### The mean nearest-neighbour distance of Zn2SeS (P-4m2) as a function of share of Zn replaced by Mg

Using GPAW with PBEsol, we search for the share of Zn replaced by Mg giving Zn2SeS (P-4m2) a mean nearest-neighbour distance of 2.4073 Å, within 0.0040 Å. Runs can only be done at 0, 25, 50, 75 and 100 %.

A first run at 75 % returns 2.4146 Å.

That is too high, and one run does not show which way to go, so a second run follows at 50 %. It gives 2.3956 Å. Closest to 2.4073 Å is 75 %, with 2.4146 Å, but it still lies outside the tolerance, as does its neighbour in the pair 50 % and 75 %. The target lies between their results. Drawing a straight line between them, it would be met at about 65 %.